Among 12 crystals of space group P3m1 that contain silicon, we seek one with an elastic constant C11 of 175.20 GPa, allowing a deviation of 8.00 GPa. Each candidate is calculated separately with MACE-MPA-0, using MACE 0.3.16.

The following table lists the candidates together with their mean nearest-neighbour distance, which earlier calculations had already provided.

| candidate | mean nearest-neighbour distance (Å) |
|---|---|
| Si3PbC4 | 1.9485 |
| Co5Ni2Si2Ge2 | 2.3317 |
| FeNi2Ir3Si3 | 2.3499 |
| Ni2Pt2MoSi4 | 2.3822 |
| Sr3SiSe | 3.1195 |
| Zn3SiS | 2.3431 |
| CoNi2Pt3Si3 | 2.3255 |
| Si5Sn | 2.4072 |
| Si20SnC3 | 2.1946 |
| ZrSi4Ge2C3 | 2.1210 |
| Si6Ge5Sn | 2.4147 |
| TaNbSi | 2.5604 |

Earlier results for crystals of space group P3m1 that contain silicon show that those with a larger mean nearest-neighbour distance mostly have a lower elastic constant C11, and this guided the choice of candidates.

The search starts with Sr3SiSe, whose elastic constant C11 comes out at 42.25 GPa.

To bring the value up, the search turns to TaNbSi, which has a smaller mean nearest-neighbour distance of 2.5604 Å. Its result is 170.96 GPa.

With this the search ended, since this crystal meets the target of 175.20 GPa, after two runs in total.